# A target substitution energy and where to find it among point defects in crystals that contain boron

We want a crystal with a substitution energy of 0.9 eV, give or take 0.2 eV, from a set of 11 point defects in crystals that contain boron. Each candidate gets its own PBEsol calculation in the unnamed plane-wave code. From earlier calculations, we already know the change in volume per atom of every candidate. The table lists them.

| candidate | crystal structure | defect | change in volume (%) |
|---|---|---|---|
| AlMoB | Cmcm | Cl-doped, cell of 30 atoms | 5.00 |
| SiB3 | Imma | Zn-doped, cell of 64 atoms | 1.56 |
| KZn2BBr2O3 | R32 | As-doped, cell of 36 atoms | -0.07 |
| LaRh3B | Pm-3m | N-doped, cell of 40 atoms | -0.21 |
| Al3BAs4 | P3m1 | C-doped, cell of 32 atoms | -4.77 |
| ZrB2 | P6/mmm | Nb-doped, cell of 24 atoms | -1.38 |
| NiB | Cmcm | Ag-doped, cell of 24 atoms | 3.88 |
| B2PN | P3m1 | Si-doped, cell of 36 atoms | -0.14 |
| Fe2B | I4/mcm | Al-doped, cell of 24 atoms | 4.94 |
| CuBC4N4 | P-43m | Cd-doped, cell of 40 atoms | 4.01 |
| BaGeB2O6 | R-3 | Ga-doped, cell of 70 atoms | 0.52 |

Earlier results for point defects in crystals that contain boron show that those with a larger change in volume per atom mostly have a higher substitution energy. We use this to choose the next candidate.

The first candidate is Al-doped Fe2B. Its substitution energy comes out at 2.4 eV. That is too high, so next is a crystal with a smaller change in volume per atom. This is Ag-doped NiB, at 3.88 %, and it gives 3.1 eV. The rule of thumb fails for Ag-doped NiB, whose result moved away from the target. The change in volume per atom is clearly not the whole story. Since the result is too high, we turn to As-doped KZn2BBr2O3, which has a smaller change in volume per atom (-0.07 %). It gives 5.8 eV. The result for As-doped KZn2BBr2O3 moved away from the target, against the rule of thumb. So the change in volume per atom is not all that counts. Since the result is too high, we turn to C-doped Al3BAs4, which has a smaller change in volume per atom (-4.77 %). It gives 1.1 eV. That does it. C-doped Al3BAs4 gives 1.1 eV, close enough to 0.9 eV.